Films that contain selenium screened for ionisation energy

The search looks among 12 films that contain selenium for one with an ionisation energy of 6.40 eV ± 0.04 eV. Candidates are calculated one by one with HISS in the unnamed code. Before the property calculations, each structure was relaxed with HSE06. For each candidate, the band gap is known from earlier calculations:

| candidate | crystal structure | film | band gap (eV) |
|---|---|---|---|
| ZnSe(11-20) | R3m | 8.0 Å | 3.43 |
| Ag2SiSe3(100) | Cmc2_1 | 6.0 Å | 2.89 |
| Mg2ZnCdSe4(100) | I-42m | 5.9 Å | 1.98 |
| CdHg2Se2S(100) | Cmc2_1 | 12.8 Å | 1.86 |
| SrAlGaSe4(100) | P4/nbm | 15.3 Å | 3.39 |
| CuBSe2(110) | I-42d | 5.6 Å | 2.29 |
| ZnInAsSe(11-20) | R3m | 4.2 Å | 2.95 |
| CdSn4Se5(110) | I4/m | 13.2 Å | 1.06 |
| Cd2SeS(110) | I-42d | 4.2 Å | 3.28 |
| Cd3Hg2SeS4(100) | I-4m2 | 6.3 Å | 2.17 |
| Mg2CdSeS2(010) | Cmc2_1 | 3.6 Å | 4.40 |
| InHgPSe(11-20) | R3m | 12.6 Å | 1.67 |

Among films that contain selenium, a larger band gap has mostly gone with a higher ionisation energy in earlier results, and the search uses this as a guide.

Candidate 1, SrAlGaSe4(100), yields 7.04 eV.

Too high. Next is CuBSe2(110), whose band gap is smaller at 2.29 eV. Result: 6.38 eV.

The target of 6.40 eV is reached with CuBSe2(110), at 6.38 eV, after two runs.